# Target density of states near the Fermi level for CsBa2 (P6_3/mmc): a scan over share of Ba replaced by Na

The target is a density of states near the Fermi level of 0.57 states/eV per atom for CsBa2 (P6_3/mmc), with a tolerance of 0.05 states/eV per atom. The setting varied is the share of Ba replaced by Na. Each run uses MS2 in VASP 6.6.1. Structural relaxation was done separately, using LDA. The set of possible settings was limited to 0, 37.5, 62.5, 87.5 and 100 %.

A first calculation at 62.5 % returns 1.04 states/eV per atom.

The target is lower than this. A second point at 0 % is taken to find the direction. It returns 1.51 states/eV per atom.

The change made things worse. We therefore go to the other side, at 87.5 %. It gives 0.73 states/eV per atom.

The target has not yet been reached in this direction. We go on to 100 %. The result is 0.59 states/eV per atom.

This value meets the target of 0.57 states/eV per atom within the tolerance. The search is complete.